Finding a target elastic constant C11 among crystals that contain magnesium

Goal: among 12 crystals that contain magnesium, one with an elastic constant C11 of 58 GPa, within 3 GPa. I run PET-OMat-S+D3(BJ) in UPET on the candidates one after the other. Listing the mean nearest-neighbour distance of each candidate, taken from calculations done before:

| candidate | structure | mean nearest-neighbour distance (Å) |
|---|---|---|
| CsRbMgSe2 | P-4m2 | 3.010 |
| Mg3HgSeS3 | P3m1 | 2.469 |
| Mg5TeSe2S2 | R3m | 2.515 |
| MgCd2Te3 | I-4m2 | 2.800 |
| MgSiP2 | I-42d | 2.311 |
| MgCd2Te2Se | P3m1 | 2.697 |
| Y2MgS4 | spinel | 2.540 |
| LiMg6InO8 | P4/mmm | 2.073 |
| MgZn2Cd3S6 | P3m1 | 2.410 |
| MgZnCd3Te5 | R3m | 2.755 |
| MgZn2CdSe4 | P3m1 | 2.492 |
| MgZnSe2 | R3m | 2.478 |

I go by a trend among crystals that contain magnesium: a larger mean nearest-neighbour distance usually comes with a lower elastic constant C11. For MgSiP2, the first candidate, the result is 128 GPa. Above target. Next candidate: Mg5TeSe2S2, mean nearest-neighbour distance 2.515 Å, which is larger. It gives 71 GPa. The linear estimate from the last two results is a mean nearest-neighbour distance of about 2.562 Å. The closest remaining candidate is Y2MgS4, at 2.540 Å, which gives 85 GPa. The result for Y2MgS4 moved away from the target, against the rule of thumb, so the mean nearest-neighbour distance is not all that counts. To bring the value down I chose MgCd2Te2Se, whose mean nearest-neighbour distance of 2.697 Å is larger. Its result is 62 GPa. Linear estimate: mean nearest-neighbour distance about 2.724 Å. Nearest remaining: MgZnCd3Te5, 2.755 Å. Result: 60 GPa. This is within tolerance, so the search ends here after five runs.